Using SevenNet-0 in SevenNet, I searched for the share of Pt replaced by Au at which TiPt8 (I4/mmm) has a formation energy of −0.307 eV/atom, with a tolerance of 0.008 eV/atom. Only a fixed set of settings was available for the calculations, namely 0, 37.5, 50 and 100 %, so the answer has to be one of these.

The first run, at 100 %, gives −0.175 eV/atom. The first run used the setting at one end of the available range, and the value it gave was too high. This meant that only the settings on one side of it were left to try, so the next run used 50 %, which gave −0.293 eV/atom. The value moved towards the target without reaching it, so 0 % was tried next and gives −0.428 eV/atom. The target lies between the results at 0 % and 50 %, so the next run was at 37.5 %, between the two. It gives −0.312 eV/atom. This is within the tolerance, so the search ended here.